Among 12 crystals of space group Pmc2_1, we look for one with a density of 2.89 g/cm³, within 0.20 g/cm³. We calculate candidates one by one with PET-MAD-S 1.6 in UPET.

The table lists the mean atomic mass of each candidate, which we already know.

```
candidate  mean atomic mass (u)
GaNi2Bi                      99
Al2PN                        25
Hg2SeS                      128
Ga2PN                        46
LaTiSi2                      61
Bi2SeSI2                    130
Mg2SeS                       40
In2PN                        69
AlBSbAs                      59
GaInAs2                      84
Hg2TeSe                     152
Co2AsP                       56
```

Earlier results for crystals of space group Pmc2_1 show that those with a higher mean atomic mass mostly have a higher density. We use this to guide the choice.

We begin the search with GaNi2Bi and obtain 10.08 g/cm³. The value is too high. Next comes Al2PN, whose mean atomic mass of 25 u is lower, and it gives 2.77 g/cm³. Al2PN gives 2.77 g/cm³, which meets the target of 2.89 g/cm³.